Here the question is which of 8 crystals of space group P4_2/mnm has a transverse speed of sound of 2.678 km/s, within 0.090 km/s. To answer it, I calculate the transverse speed of sound with r2SCAN in VASP 6.6.1, one crystal at a time. I start from the volume per atom of each candidate, known from earlier calculations:

```
candidate,volume per atom (Å³)
NiF2,11.01
SnO2,12.15
FeF2,11.99
InP,27.12
BeO,7.14
HfO2,12.38
GaN,11.96
GeO2,9.35
```

Earlier results for crystals of space group P4_2/mnm show that those with a larger volume per atom mostly have a lower transverse speed of sound. I use this to guide my choice.

For SnO2, the first crystal I calculate, the result is 3.798 km/s. Since the value is too high, I choose a crystal with a larger volume per atom, namely HfO2 at 12.38 Å³. Its result is 3.462 km/s. The result lies above the target. Next I take InP, with a larger volume per atom of 27.12 Å³, and obtain 2.304 km/s. The search ends without a match. The rule that guided it, together with the results so far, places the wanted volume per atom between 12.38 Å³ and 27.12 Å³, and I have no untried candidate in that interval. Of the crystals I computed, InP came closest at 2.304 km/s.